Finding a crystal with a given mean nearest-neighbour distance among crystals that contain tin

LDA calculations in SIESTA are run on 10 crystals that contain tin, one at a time, until one shows a mean nearest-neighbour distance of 1.948 Å within 0.030 Å. Known values of mean atomic mass for all candidates:

| candidate | structure | mean atomic mass (u) |
|---|---|---|
| MgCdSn2O6 | R3 | 47.01 |
| Cd2Sn2Se3S | R3m | 91.40 |
| Cu2Sn | cubic Laves | 81.93 |
| BaZr2SnO6 | Pmm2 | 53.45 |
| VMoSn2Se8 | P2/m | 84.67 |
| TiSnPbC | Pmm2 | 96.45 |
| SiSnC2 | R3m | 42.70 |
| Sn2Te3Se | P-6m2 | 116.53 |
| Ge2Sn3C | P3m1 | 85.57 |
| TiSnPb2O6 | P4mm | 67.70 |

Earlier calculations on crystals that contain tin show mean atomic masses and mean nearest-neighbour distances rising mostly together: a higher mean atomic mass tends to come with a larger mean nearest-neighbour distance. The search relies on this. The first candidate is Ge2Sn3C, with a mean nearest-neighbour distance of 2.413 Å. The last result is above the target, so MgCdSn2O6 follows, whose mean atomic mass of 47.01 u is lower. It yields 2.062 Å. This is too high, so the next candidate has a lower mean atomic mass: SiSnC2, at 42.70 u. It gives 1.947 Å. With this result, the crystal fits the target of 1.948 Å, and no further candidates are needed. The search took three runs.